Target minimum direct gap for NaZnHCl2 (Pmmm): search over pressure

The aim is to find the pressure at which the minimum direct gap of NaZnHCl2 (Pmmm) reaches 3.508 eV, within 0.003 eV. This is determined by calculations with PBE in GPAW 26.7.0. Runs can be performed at 0, 5, 10, 15 and 20 GPa, and at no other setting.

Starting at 5 GPa, the calculation returns 3.440 eV. Too low so far. The direction cannot be inferred from a single run, so the next run is at 0 GPa, with a result of 3.340 eV.

The linear estimate from the last two runs is about 8.4 GPa. The run is made at 10 GPa, the nearest available setting, and gives 3.486 eV. The result approached the target without reaching it. The next run, at 15 GPa, continues in that direction and gives 3.507 eV. This lies within the tolerance of the target value, and the search ends here.